We looked for the thickness of a film with (11-20) faces at which MgO (P6_3/mmc) has an electron affinity of 2.27 eV, to within 0.01 eV, using HSE06@PBE in GPAW. The structures used here had been relaxed beforehand with PBE. Calculations could be set up at 3.5, 5.3, 7 and 8.8 Å and at no other settings.

Starting at 7 Å, we obtained 2.09 eV. Too low. With only one point the direction was unclear, so we ran a second calculation at 3.5 Å, which gave 2.26 eV. That result met the target of 2.27 eV, and no further runs were made.